**Biaxial strain in the (0001) plane and the mean nearest-neighbour distance of Hf4TaC2N3 (R-3m)**

Calculations with LDA in SIESTA are used to determine the biaxial strain in the (0001) plane at which Hf4TaC2N3 (R-3m) has a mean nearest-neighbour distance of 2.2436 Å, within 0.0010 Å. Because the runs were restricted to 0, +0.8, +1.6 and +2.4 %, intermediate settings are not considered here.

At 0 %, the initial calculation yields 2.2300 Å. It is known that stretching a crystal usually moves its atoms apart. With the current value too low, the search therefore continues at +0.8 %, where the result is 2.2369 Å.

The last two runs, joined by a straight line, point to roughly +1.58 %. Since +1.6 % is the nearest setting available, it is calculated next and gives 2.2442 Å. With this value inside the tolerance, no further runs are needed.